Searching crystals that contain gallium for a wanted band gap

Among 13 crystals that contain gallium, we looked for one with a band gap of 0.714 eV, within 0.070 eV. The band gap was calculated with PBEsol in VASP 6.6.1, candidate by candidate.

The table shows the mean nearest-neighbour distance of the candidates, as found in earlier calculations.

| candidate | mean nearest-neighbour distance (Å) |
|---|---|
| Ga2In3Sb5 (Cm) | 2.718 |
| YGaN2 (C2/m) | 2.060 |
| GaTlTe2 (R-3m) | 2.958 |
| Ga4Te3Se3 (C2) | 2.489 |
| Y2AlGaN4 (I-4) | 2.011 |
| CaGa6 (Pm-3m) | 2.593 |
| GaAgTe2 (I-42d) | 2.663 |
| Ga3InSb2As2 (Pm) | 2.527 |
| ScAlGa2Se6 (R3) | 2.535 |
| Al2GaAs2N (I-4m2) | 2.208 |
| GaBi (rock salt) | 2.943 |
| Ga4SeS3 (Pm) | 2.338 |
| Ga3InAs2P2 (Cm) | 2.399 |

We relied on a trend seen in crystals that contain gallium. Where the mean nearest-neighbour distance was larger, the band gap was mostly smaller. The next candidate was picked on that basis. We started with YGaN2. It gave 1.486 eV. That was too high. So a crystal with a larger mean nearest-neighbour distance came next: Ga4SeS3, with 2.338 Å. It gave 1.683 eV. The result for Ga4SeS3 moved away from the target. This went against the rule of thumb. So mean nearest-neighbour distance was not all that counted. The search went on. To bring the value down, we picked GaAgTe2, with a larger mean nearest-neighbour distance of 2.663 Å, and obtained 0.269 eV. The linear estimate gave a mean nearest-neighbour distance of about 2.561 Å. ScAlGa2Se6, at 2.535 Å, was the nearest candidate left. Its result was 0.737 eV. The crystal matched the target. We stopped here.